**Which of the crystals that contain titanium has the wanted density?**

Consider 14 crystals that contain titanium. Using SevenNet-l3i5+D3(BJ) in SevenNet 0.13.0, we calculate the density candidate by candidate until one reaches 8.711 g/cm³ within 0.200 g/cm³.

We begin with the mean atomic mass, already known for each candidate and collected in the table.

\begin{tabular}{lrr}
\hline
candidate & structure & mean atomic mass (u) \\
\hline
HfTi2Pb3O9 & Cm & 69.3 \\
ZrHfTi2O8 & C222 & 41.1 \\
Hf2Ti3O10 & R-3m & 44.0 \\
Ca2ZrTiO6 & Amm2 & 31.5 \\
Ti2GeO6 & C222 & 29.4 \\
MgTi2O5 & Cmcm & 25.0 \\
Ba2HfTiO6 & Fm-3m & 59.7 \\
SrTi2PbO6 & I-42m & 48.7 \\
Na3TiF8 & Cmcm & 22.4 \\
ZrTi3O8 & C222 & 30.2 \\
Sr3HfTiO7 & I4mm & 50.1 \\
TiSe2 & Pca2\_1 & 68.6 \\
HfTi3O8 & Cm & 37.5 \\
TiSnO3 & P4mm & 42.9 \\
\hline
\end{tabular}

Among crystals that contain titanium, earlier results show that a higher mean atomic mass mostly goes with a higher density. This trend helps us decide which candidate to try next.

First we calculate HfTi3O8 and obtain a density of 4.917 g/cm³. That falls short, so we pick a candidate with a higher mean atomic mass, namely HfTi2Pb3O9 (69.3 u), which yields 8.697 g/cm³. This crystal is therefore the one we were looking for.